The task here is to find the biaxial strain in the (001) plane at which the strain normal to the plane of W3Mo2 (Fmmm) comes to -1.71 %, within 0.20 %. We answer it by calculation with PBE in CP2K 2026.2. Calculations are available only at the following settings: -2, -1, +1 and +2 %.

The first run, at -2 %, gives 1.66 %. The value so far is too high. Since a crystal that is stretched in a plane usually gets thinner across it, the next setting lies on the side that corrects this, and it is +1 %. It gives -0.83 %. A straight line through the last two points meets the target at about +2.1 %. The nearest available setting, +2 %, yields -1.67 %. This is close enough to the target, and no further run is needed.